**Matching a wanted estimated Vickers hardness within crystals that contain phosphorus**

This search looks among 10 crystals that contain phosphorus for one whose estimated Vickers hardness equals 5.02 GPa, within 0.10 GPa. Candidates are calculated one after the other with PET-OMat-S in UPET. For each candidate, the formation energy is already known from previous calculations and is listed below.

```
candidate     structure  formation energy (eV/atom)
Al3In5Sb6AsP         Pm                     -0.1470
AlGa3SbAsP2          Pm                     -0.3129
AlGa4AsP4          Imm2                     -0.4336
AlIn4P5            Imm2                     -0.3060
GaIn3P4           P-43m                     -0.2650
Al3InP4           P-43m                     -0.5201
Al2Ga4P3N3           Pm                     -0.4480
Al2Ga2SbAsP2         C2                     -0.3704
Al7As6P             R3m                     -0.4973
Al3GaP2N2            Pm                     -0.7137
```

The choice of candidates is guided by earlier results for crystals that contain phosphorus: there, a higher formation energy mostly comes with a lower estimated Vickers hardness.

1. The search begins with AlGa4AsP4, which gives 7.07 GPa.
2. The result is above the target. The search therefore moves to a crystal with a higher formation energy, GaIn3P4 (-0.2650 eV/atom), which gives 5.07 GPa.

This crystal is the one that was looked for, so the search ends here.